**A crystal with the wanted Fermi velocity among crystals of space group P4/mmm**

The task here is to pick out, from 10 crystals of space group P4/mmm, one with a Fermi velocity of 4.4 ×10⁵ m/s to within 0.2 ×10⁵ m/s. The Fermi velocity is calculated one crystal after another, using RPBE in Quantum ESPRESSO 7.5.

The mean atomic mass is already known for each candidate:

| candidate | mean atomic mass (u) |
|---|---|
| TaNi2Ru | 100 |
| HfTiN2 | 64 |
| HfGeN2 | 70 |
| TaCo2Ru | 100 |
| ZrMoN2 | 54 |
| ZrHfN2 | 74 |
| Al2RhRu | 64 |
| Al2CuRh | 55 |
| Al2RhIr | 87 |
| TaCu2Ru | 102 |

Earlier results for crystals of space group P4/mmm show that those with a higher mean atomic mass mostly have a lower Fermi velocity. That guides which candidate to try. ZrHfN2 goes first and comes out at 9.6 ×10⁵ m/s. The result is above the target, so the next candidate should have a higher mean atomic mass. TaCu2Ru has 102 u and comes out at 3.4 ×10⁵ m/s. The result is below the target, so the next candidate should have a lower mean atomic mass. Al2RhIr has 87 u and comes out at 4.4 ×10⁵ m/s. This crystal fits the target of 4.4 ×10⁵ m/s. The search ends here.